### Matching a required density within crystals that contain gold

The target is a density of 13.0 g/cm³, with a tolerance of 0.2 g/cm³, among 10 crystals that contain gold. Each candidate is calculated separately with SevenNet-l3i5 in SevenNet.

For each candidate the mean atomic mass is already available, as listed here.

| candidate | mean atomic mass (u) |
|---|---|
| Au2S3 (Fdd2) | 98.02 |
| ZnAlAuO4 (R3m) | 50.48 |
| Ti2In3Au3 (Amm2) | 128.89 |
| InAu2PdSn4 (P2/m) | 136.25 |
| Au8Ge3Pb (P-4m2) | 166.74 |
| In3Ni2Au (Cccm) | 109.80 |
| Ca3AuN (Pm-3m) | 66.24 |
| Al2Au (antifluorite) | 83.64 |
| In8CdAu (C222) | 122.79 |
| Au3AsSe3 (R3c) | 128.96 |

The choice follows a trend seen in earlier results for crystals that contain gold: those with a higher mean atomic mass mostly have a higher density as well.

Starting with In3Ni2Au, the calculated density is 9.4 g/cm³.

The result is below the target, so I moved to a crystal with a higher mean atomic mass, namely Au8Ge3Pb at 166.74 u. It gives 13.1 g/cm³.

That matches the target within the tolerance, so the search stops with this crystal.